Which pressure brings WSeS (P-6m2) to the target band gap?

At which pressure does the band gap of WSeS (P-6m2) come to 0.964 eV, within 0.008 eV? We answer this with GFN1-xTB calculations in tblite. Calculations are only available at the following settings: 0, 1.5, 3 and 4.5 GPa.

Our first run is at 4.5 GPa and gives 0.806 eV. A first run at the outermost setting gave a value that was too low. The only way to go from there is toward the other end, so we tried 1.5 GPa next and got 0.909 eV. The linear estimate from the last two runs is about -0.1 GPa. The nearest setting we can use is 0 GPa, and it gives 0.963 eV. With that, the result is within the tolerance and the search is done.